## Searching among crystals of two elements for a set value of density

The goal is to find, among 13 crystals of two elements, a crystal with a density of 4.0 g/cm³. A deviation of 0.3 g/cm³ is accepted. The density of each candidate is computed separately with PW91 in VASP.

Each candidate's mean atomic mass is already known. The table below shows these values.

| candidate | mean atomic mass (u) |
|---|---|
| GaCo (CsCl type) | 64 |
| PtSn2 (fluorite) | 144 |
| InAs (wurtzite) | 95 |
| HfS2 (P4_2/nmc) | 81 |
| AlN (rock salt) | 20 |
| Cu2Pt (antifluorite) | 107 |
| TaSi (CsCl type) | 105 |
| AlFe (CsCl type) | 41 |
| ZrBe12 (I4/mmm) | 15 |
| TiSi2 (P6_222) | 35 |
| IrMo (WC type) | 144 |
| TiS2 (fluorite) | 37 |
| CrSi2 (P6_222) | 36 |

Earlier results for crystals of two elements show that those with a higher mean atomic mass mostly have a higher density. This trend guides the choice of candidates.

First, Cu2Pt is calculated. The result is 10.9 g/cm³.

This is too high. A crystal with a lower mean atomic mass is next: TiSi2, with 35 u. It gives 4.0 g/cm³.

This is the crystal that was looked for. No further candidates need to be checked.